Choosing the biaxial strain in the (0001) plane that gives Al7Co2Ni2Cu4 (P3m1) a target volume per atom

The volume per atom of Al7Co2Ni2Cu4 (P3m1) is to be brought to 13.95 Å³, within 0.04 Å³, by choosing the biaxial strain in the (0001) plane. Calculations use PBE in GPAW. Only the settings -3.6, -2.4, -1.2 and 0 % are available for calculation.

The search starts at 0 %, which gives 14.21 Å³. The last result was too high. The relevant physical fact is that stretching a crystal usually gives it more volume. Accordingly, −1.2 % was chosen next. This run gave 13.96 Å³. The deviation from 13.95 Å³ is within the tolerance. In total, the search took two runs.